The question here is at which biaxial strain in the (001) plane the in-plane stress of Si (diamond) reaches −0.832 GPa, within 0.200 GPa. Calculations with PBE in GPAW answer it. Keep in mind that we can only run the calculations at -1, -0.5, +0.5 and +1 %, so the answer has to be one of those settings.

Starting at +1 %, the value is 1.621 GPa. The current result is too high, and more stretching needs more tensile stress. Putting those two together, the next setting to try was +0.5 %. It gave 0.824 GPa. A linear estimate from the last two runs suggests −0.54 %. I ran the nearest available setting, −0.5 %, and got −0.849 GPa. That is close enough to −0.832 GPa, so no further runs were needed.